At what pressure does the lattice parameter c of Co2Pt3Si10 (I4/mmm) reach 28.766 Å, to within 0.010 Å? This is answered with a series of PBEsol calculations in CP2K 2026.2. No intermediate settings are available, as runs are limited to 0, 1.5, 3, 4.5 and 6 GPa.

The search begins with a run at 0 GPa. The result is 28.965 Å. Because pressure usually shortens the lattice parameters and the current value is too high, the workflow selects 1.5 GPa as the next setting. It returns 28.910 Å. A straight line through the last two runs reaches the target at about 5.4 GPa. The nearest available setting is 6 GPa, which gives 28.767 Å. This meets the target of 28.766 Å within the tolerance, which concludes the search.